Which of 8 crystals of space group P6_3/mmc that contain aluminium has a shear modulus of 29.2 GPa, within 3.0 GPa? We calculate the shear modulus for one candidate at a time, with PBEsol in GPAW.

We already have the mean nearest-neighbour distance for all candidates from earlier calculations. They are listed below.

```
candidate  mean nearest-neighbour distance (Å)
Ta2Al3Ni                                2.5684
TiNb2AlC2                               2.2653
AlN                                     1.9110
Ti2AlB                                  2.3560
ScAl3C3                                 2.0611
Ta2Al3Ir                                2.6257
TiAlMo2C2                               2.2182
Al                                      2.8265
```

Earlier results for crystals of space group P6_3/mmc that contain aluminium show a pattern. Those with a larger mean nearest-neighbour distance mostly have a lower shear modulus. We use this to choose the next candidate.

We begin with Ta2Al3Ni and obtain 124.7 GPa. Too high. We need a larger mean nearest-neighbour distance, so we take Al (2.8265 Å). It gives 29.9 GPa. With this crystal the search is complete.